The target is an elastic constant C12 of 47.8 GPa, within 2.0 GPa. There are 15 crystals of space group P3m1 that contain phosphorus to choose from. Candidates are calculated one by one, using PET-OMat-S in UPET.

The mean nearest-neighbour distance of every candidate is known from earlier calculations. Here they are.

```json
[
  {"candidate": "AlIn7Sb5P3", "mean nearest-neighbour distance (Å)": 2.6830},
  {"candidate": "In3As2P", "mean nearest-neighbour distance (Å)": 2.6292},
  {"candidate": "AlInP2", "mean nearest-neighbour distance (Å)": 2.4299},
  {"candidate": "Al4In2AsP5", "mean nearest-neighbour distance (Å)": 2.4238},
  {"candidate": "Al4In2BiAs4P", "mean nearest-neighbour distance (Å)": 2.5225},
  {"candidate": "In6PN5", "mean nearest-neighbour distance (Å)": 2.2164},
  {"candidate": "In3SbPN", "mean nearest-neighbour distance (Å)": 2.4293},
  {"candidate": "GaIn2Sb2P", "mean nearest-neighbour distance (Å)": 2.6498},
  {"candidate": "Al4In2As3P3", "mean nearest-neighbour distance (Å)": 2.4703},
  {"candidate": "Al6PN5", "mean nearest-neighbour distance (Å)": 1.9401},
  {"candidate": "Ga3As2P", "mean nearest-neighbour distance (Å)": 2.4353},
  {"candidate": "Ta2ReMoP4", "mean nearest-neighbour distance (Å)": 2.4811},
  {"candidate": "Al4As3P", "mean nearest-neighbour distance (Å)": 2.4426},
  {"candidate": "Al2BiP", "mean nearest-neighbour distance (Å)": 2.5032},
  {"candidate": "Al3As2P", "mean nearest-neighbour distance (Å)": 2.4342}
]
```

Earlier results cover crystals of space group P3m1 that contain phosphorus. In them, the elastic constant C12 is mostly lower where the mean nearest-neighbour distance is larger. This helps decide which candidate to try.

First comes In3As2P. Its result is 32.4 GPa. That is too low. So the next crystal should have a smaller mean nearest-neighbour distance. The choice is Al4In2BiAs4P, with a mean nearest-neighbour distance of 2.5225 Å. It gives 36.1 GPa. A linear estimate from the last two results gives a mean nearest-neighbour distance of about 2.1851 Å. In6PN5 is nearest among those left. Its mean nearest-neighbour distance is 2.2164 Å, and it gives 76.6 GPa. Use a straight line through the two latest results. It suggests a mean nearest-neighbour distance of about 2.4341 Å. The nearest candidate left is Al3As2P, at 2.4342 Å. It gives 44.2 GPa. The last two results define a straight line. That line meets the target at a mean nearest-neighbour distance near 2.4100 Å. So Al4In2AsP5 is next, at 2.4238 Å. It yields 48.7 GPa. This is the crystal we were looking for.